## Target band gap for Al3GaO6 (R3): search over biaxial strain in the (0001) plane

This search targets a band gap of 5.088 eV, within 0.030 eV, for Al3GaO6 (R3), varying the biaxial strain in the (0001) plane. All runs use LDA in VASP. Calculations are available only at the following settings: -1.5, -0.75, 0, +0.75 and +1.5 %.

Starting at −1.5 %, the calculation returns 5.342 eV. The first run used the extreme setting at one end of the available range, and its value was already too high. Only settings on one side of it could therefore bring the value down, and the next run used −0.75 %, which gave 5.221 eV. Linear estimation from the last two runs places the target near +0.07 %. The closest available setting, 0 %, gives 5.083 eV. This is within the tolerance, and the search was stopped after three runs.

Table of all runs, listed in the order in which they were carried out:

```
strain (%)	band gap (eV)
-1.5	5.342
-0.75	5.221
0	5.083
```